**Picking a crystal by its minimum direct gap from crystals of space group P2/m**

We look for a minimum direct gap of 1.000 eV, within 0.090 eV, among 16 crystals of space group P2/m, calculating one candidate at a time with r2SCAN in VASP. The crystal structures were relaxed beforehand with another method, PBE. Each candidate's mean atomic mass is already available:

```
candidate,mean atomic mass (u)
Sc7InN8,33.8
YSc2InN4,43.7
Sc2GaInN4,41.3
ScInO3,41.6
HfSi2GeO8,36.3
Mg7ZnO8,22.7
Si2GeSnO8,31.3
ZnHgPb6S8,110.4
TaSbO5,54.7
MgSnPb4S6,97.0
ZnHgPb6Te8,158.1
Zr2HfGeO8,46.8
NaLiIr2O4,59.8
ZnHgPb6Se8,133.8
Cd4SiSnO8,51.7
InCu7O4,52.0
```

In earlier results for crystals of space group P2/m, the minimum direct gap mostly falls as the mean atomic mass rises, so a higher mean atomic mass points to a smaller minimum direct gap. This guides our choice.

The calculation for Mg7ZnO8, the first candidate, gives 4.382 eV. That is too high, so the next crystal should have a higher mean atomic mass: ZnHgPb6Te8, with 158.1 u. It gives 0.716 eV. From the last two results, a linear estimate gives a mean atomic mass of about 147.6 u. We take ZnHgPb6Se8, the nearest remaining crystal at 133.8 u, and get 1.027 eV. This crystal meets the target within the tolerance, and the search ends after three runs.